**Lattice parameter a of AlAsO4 (I-4) versus share of As replaced by P: search for a target value**

The aim is to find the share of As replaced by P at which the lattice parameter a of AlAsO4 (I-4) reaches 5.0503 Å, within 0.0060 Å. Calculations with MACE-MPA-0+D3(BJ) in MACE are used. Only the settings 0, 25, 50, 75 and 100 % are accessible to the calculations.

We start at 75 % and obtain 5.0111 Å.
Since the value is too low and one point gives no direction, 25 % is tried next, giving 5.0732 Å.
By linear estimate from the last two runs, the target lies at about 43 %. The run at 50 %, the nearest setting available, gives 5.0488 Å.
This satisfies the target within tolerance, and the search ends.